Screening crystals of four elements for a target value of minimum direct gap

The task is to find one of 10 crystals of four elements whose minimum direct gap is 5.92 eV, within 0.10 eV. The minimum direct gap is obtained from calculations with PBEsol in the unnamed code, made for a single candidate at a time.

Each candidate's mean atomic mass is known beforehand, as the following table shows.

| candidate | mean atomic mass (u) |
|---|---|
| Cs2SiI5Br (I4mm) | 112 |
| Li2NbSbO6 (P4/m) | 32 |
| GaAuSiSe4 (I-4) | 87 |
| CaLi2SiO4 (I-42m) | 18 |
| Sc2AlIn2N5 (R3m) | 42 |
| Y2ScGaN4 (Cm) | 44 |
| CaSc2ZrO6 (P4/mmm) | 32 |
| MgBeSi2As4 (I-4) | 49 |
| Sc4AlInN6 (C2/m) | 34 |
| BaSrHf2O6 (Imm2) | 68 |

Earlier results for crystals of four elements show that those with a higher mean atomic mass mostly have a smaller minimum direct gap. This guides the choice among the candidates. A first calculation, for Sc4AlInN6, gives 1.61 eV. The value is below the target, and the next candidate is therefore CaLi2SiO4, whose mean atomic mass of 18 u is lower. Its result is 5.85 eV. The value lies within the tolerance, so this is the crystal the search was meant to find.